### Selecting from crystals of space group I-4m2 by electron mean free path at 300 K

Using the unnamed code with PBEsol, the workflow calculates the electron mean free path at 300 K of 10 crystals of space group I-4m2 one by one until it finds a value of 8.2 nm, within 0.2 nm. Earlier calculations already provide the Drude plasma energy for every candidate, and these values are collected in the following table.

| candidate | Drude plasma energy (eV) |
|---|---|
| InAu2Pd | 7.151 |
| Ti2Mo2CN | 3.408 |
| SrCuAuGe2 | 5.678 |
| HfPdRuSi2 | 4.922 |
| HfNiRuSi2 | 4.661 |
| TiMoN | 3.072 |
| HfPtRuSi2 | 5.009 |
| VWC | 3.866 |
| TiAl2Ir | 4.312 |
| TiGa2Ag | 4.846 |

Among crystals of space group I-4m2, earlier results show that those with a higher Drude plasma energy mostly have a longer electron mean free path at 300 K. This guides the choice of the next candidate.

The first candidate is Ti2Mo2CN, whose electron mean free path at 300 K comes out as 1.7 nm. With the last result too low, SrCuAuGe2 is chosen next for its higher Drude plasma energy of 5.678 eV. Its calculation gives 8.1 nm. This crystal is therefore the one the search was looking for, and the search ends after two runs.